Our question concerns CoSi2 (fluorite): what biaxial strain in the (001) plane brings its density to 4.93 g/cm³, give or take 0.01 g/cm³? To find out, we run PBEsol calculations in GPAW. The set of possible settings is fixed: runs can be made at -3, -1.5, 0, +1.5 and +3 %, but not at any other value.

A first run at -1.5 % gives a value of 5.11 g/cm³. Our current result is too high, and we know that stretching a crystal usually lowers its density. This tells us which side of the range to search, and the next run, with +1.5 %, gives 5.00 g/cm³.

A straight line through the last two runs reaches the target at about +3.4 %. The nearest available setting is +3 %, and it gives 4.93 g/cm³. This lies within the tolerance of the target, so the search ends here.

Here are all the runs from this section, listed in the order they were carried out.

| strain (%) | density (g/cm³) |
|---|---|
| -1.5 | 5.11 |
| 1.5 | 5.00 |
| 3 | 4.93 |